The problem is to find which of 12 crystals that contain silicon has a minimum direct gap of 2.0 eV, within 0.2 eV. The minimum direct gap is calculated with r2SCAN+D4 in VASP, for one candidate at a time. Earlier work has established the volume per atom of all candidates. The values are as follows.

| candidate | structure | volume per atom (Å³) |
|---|---|---|
| SiS2 | P3_221 | 21.175 |
| MgSiSb2 | Pna2_1 | 30.038 |
| SiO2 | P4_12_12 | 13.726 |
| SiO2 | P6_222 | 13.636 |
| SiO2 | P3_221 | 12.419 |
| Si3N4 | I-43d | 9.488 |
| MgSiP2 | Pna2_1 | 20.687 |
| SiO2 | I4_1/amd | 8.492 |
| SiC | zinc blende | 10.252 |
| MgSiAs2 | Pna2_1 | 23.223 |
| SiSe2 | P3_221 | 25.118 |
| SiO2 | P3_121 | 12.420 |

The choice is guided by a tendency seen in earlier results for crystals that contain silicon: a larger volume per atom mostly goes with a smaller minimum direct gap. The first candidate is Si3N4. Its minimum direct gap comes out as 4.9 eV. Too high a value calls for a larger volume per atom. The next candidate is MgSiP2, at 20.687 Å³, and it yields 2.3 eV. From a linear estimate based on the last two results, the target should lie at a volume per atom of about 21.979 Å³. The nearest candidate left is SiS2 (21.175 Å³), which gives 3.0 eV. The result for SiS2 does not follow the expected tendency, moving away from the target. We conclude that the volume per atom is not all that counts and carry on. As the result is too high, we proceed to MgSiAs2, whose volume per atom of 23.223 Å³ is larger. The calculation gives 2.0 eV. This crystal is therefore the one sought, and the search ends here.